Tuning the density of Al4C3 (R-3m) by varying the pressure

In this example, the pressure is sought at which the density of Al4C3 (R-3m) reaches 3.228 g/cm³, within 0.007 g/cm³. The question is answered by calculations with LDA in CP2K. The choice of settings is limited, since a run can be set up only at 0, 2, 4 and 8 GPa.

To begin with, a calculation is made at 0 GPa. It gives 3.090 g/cm³. A value that is too low has been obtained. As pressure raises the density, the next run is made at 2 GPa. This run yields 3.125 g/cm³. If a straight line is drawn through the last two results, the target is reached at about 7.9 GPa. The run is made at the nearest available setting, 8 GPa, and gives 3.225 g/cm³. This is within the tolerance, so the search is complete.